Out of 12 crystals that contain aluminium, we look for one with a band gap of 4.96 eV, within 0.20 eV, and compute the band gap one candidate at a time with rSCAN in GPAW 26.7.0. The geometry comes from another method: we relax each crystal structure with PBEsol before computing anything else.

We start with what we have, the mean atomic mass of every candidate:

| candidate | structure | mean atomic mass (u) |
|---|---|---|
| Al2O3 | R3m | 20.4 |
| Al4TeSeS2 | Pm | 47.3 |
| Nb3Al2Mo3 | R32 | 77.6 |
| AlGaTlP3 | Imm2 | 65.7 |
| GaAlN2 | C2 | 31.2 |
| Al2GaN3 | P3m1 | 27.6 |
| AlInAs2 | P-4m2 | 72.9 |
| AlGaCu2O4 | P-3m1 | 36.0 |
| AlGa | R-3m | 48.4 |
| Al2SiO5 | Pnma | 20.3 |
| AlIn3Sb4 | P-43m | 107.3 |
| Al4Sb3As | P-4m2 | 68.5 |

Among crystals that contain aluminium, a higher mean atomic mass mostly goes with a smaller band gap, judging by earlier results. That guides our choice here.

We try AlGa first and find 0.00 eV.

That lands too low. We choose Al2SiO5, which has a lower mean atomic mass of 20.3 u, and get 5.94 eV.

A straight line through the last two results aims at a mean atomic mass near 24.9 u. So we run Al2GaN3, whose mean atomic mass of 27.6 u is the closest left, and get 3.68 eV.

A straight line through the last two results puts the target at a mean atomic mass of about 23.5 u. Of the crystals left, Al2O3 comes nearest, at 20.4 u, and gives 4.98 eV.

We hit the target with Al2O3, at 4.98 eV, after four runs.